# Target formation energy within crystals that contain lanthanum

Which of these 15 crystals that contain lanthanum has a formation energy of -1.802 eV/atom, give or take 0.100 eV/atom? We work through them one by one with r2SCAN runs in VASP 6.6.1. From earlier calculations we already know the mean nearest-neighbour distance for every candidate. Here they are:

```
candidate	structure	mean nearest-neighbour distance (Å)
LaNi2As2	I4/mmm	2.535
LaScAl2O6	P4/mmm	1.984
La2Bi	I4/mmm	3.372
Ca2LaGeP	P4mm	2.804
LaAlGe	I4_1md	2.738
La2Zn6Sn3	P-62m	2.756
LaTiAl2O6	Imm2	1.944
LaLuRh6B4	P6/mmm	2.352
La2MnNiO6	Fm-3m	2.058
LaPd2Sb2	P4/nmm	2.804
LaY2Cd3	P-3m1	3.225
La2Sb	I4/mmm	3.327
La3Ga2InPt3	Amm2	2.844
La2CuAu	P4/mmm	3.195
LaSn2BiO6	R-3	2.177
```

For crystals that contain lanthanum, past results show mean nearest-neighbour distance and formation energy mostly rising together: a larger mean nearest-neighbour distance, a higher formation energy. That steers the search.

We started with La2MnNiO6. Its formation energy comes out at -2.861 eV/atom. That falls short. Trying a larger mean nearest-neighbour distance with LaNi2As2 (2.535 Å) gives -0.919 eV/atom. From a straight line through the last two results, we'd want a mean nearest-neighbour distance near 2.318 Å. LaLuRh6B4 comes nearest (2.352 Å) and gives -0.737 eV/atom. Not what the rule of thumb predicted: LaLuRh6B4 is further off. Mean nearest-neighbour distance isn't everything here. On to the next. Since the value exceeds the target, the next candidate is LaSn2BiO6, whose mean nearest-neighbour distance is smaller at 2.177 Å. Its result is -1.738 eV/atom. That matches -1.802 eV/atom within the tolerance, so this is our crystal.